We look among 10 crystals that contain aluminium for one with a Young's modulus of 211.02 GPa, within 5.00 GPa. The candidates are calculated one after the other with PBEsol, using the unnamed plane-wave code. Previous calculations provide the volume per atom of each candidate, and the table below gathers them together.

| candidate | structure | volume per atom (Å³) |
|---|---|---|
| AlGaIr2 | P4/mmm | 13.561 |
| Al3GaIn2N6 | P3m1 | 12.217 |
| AlInB2P4 | Amm2 | 16.594 |
| TiAl4Mo | C2/m | 15.178 |
| AlCu | R-3m | 13.286 |
| AlNi3 | Cu3Au type | 10.895 |
| Ti2Al2NiCu2Pt | P-4m2 | 13.440 |
| Al2Ga3InAs6 | C222 | 23.572 |
| Al4Ni3Ru | P4/mmm | 12.114 |
| TiAlCuRh | P4mm | 13.642 |

Within crystals that contain aluminium, earlier calculations suggest that a larger volume per atom usually comes with a lower Young's modulus. That tendency guides which candidate is tried next.

1. For the first candidate, Al4Ni3Ru, the Young's modulus comes out at 248.06 GPa.
2. As the result lies above the target, the next choice is TiAl4Mo, with a larger volume per atom of 15.178 Å³. It gives 207.69 GPa.

This is the crystal that was sought, so the search stops after two runs.